Biaxial strain in the (001) plane required for a specified minimum direct gap in GaAlSb2 (P-4m2)

This memo records a search for the biaxial strain in the (001) plane at which GaAlSb2 (P-4m2) has a minimum direct gap of 0.881 eV, within 0.020 eV, using rSCAN in VASP. Runs are available only at the following settings: -1.2, 0, +1.2 and +2.4 %.

Starting at 0 %, the calculation gives 0.841 eV.

Too low. To establish the direction, the next run is at −1.2 %, which gives 0.892 eV. The result meets the target of 0.881 eV within tolerance. The search ends after two runs.